# ZnF2 (rutile): setting volume per atom by uniaxial strain along z

Target for ZnF2 (rutile): volume per atom of 11.38 Å³, tolerance 0.02 Å³. The setting varied is uniaxial strain along z. Calculations use PBEsol in the unnamed code. Only -3, -2.4, -1.8, -1.2, -0.6 and 0 % are open for calculation.

Run 1: -1.2 %, result 11.46 Å³. Current result: too high. Because stretching a crystal usually gives it more volume, -3 % is the setting to try next. The run gives 11.26 Å³. Straight-line estimate: -1.92 %. Next run at -1.8 %, the nearest available, returns 11.39 Å³. That meets the target of 11.38 Å³ within tolerance. Search closed after three runs.